Among 15 crystals of two elements, we look for one with a shear modulus of 53.18 GPa, within 4.00 GPa. The shear modulus is calculated with MACE-MPA-0 using MACE, for one candidate after another. Earlier calculations already give the volume per atom of each candidate, as listed in the table below.

| candidate | volume per atom (Å³) |
|---|---|
| AgAu (P4/mmm) | 17.97 |
| SiC (P-6m2) | 10.94 |
| LaBi3 (Cu3Au type) | 31.53 |
| KH (rock salt) | 22.59 |
| MoB4 (Immm) | 8.64 |
| Rh2As (antifluorite) | 15.54 |
| Si5Ge (C2/m) | 21.00 |
| AlP (rock salt) | 16.24 |
| Al5In2 (R-3m) | 19.59 |
| CaTe (P6_3/mmc) | 40.16 |
| Al2Co (P4/mmm) | 14.75 |
| YNi3 (Cu3Au type) | 14.51 |
| Sn5C3 (P-43m) | 20.36 |
| Ge9Sn (R3m) | 24.48 |
| Cu2Mo (P6/mmm) | 13.01 |

Since earlier results for crystals of two elements show that a larger volume per atom mostly goes with a lower shear modulus, we can use the volume per atom to guide the choice. For the first candidate, KH, the shear modulus is 11.78 GPa. Below the target: a smaller volume per atom is needed, and AlP, at 16.24 Å³, gives 51.36 GPa. That is close enough to 53.18 GPa, and the search ends with this crystal.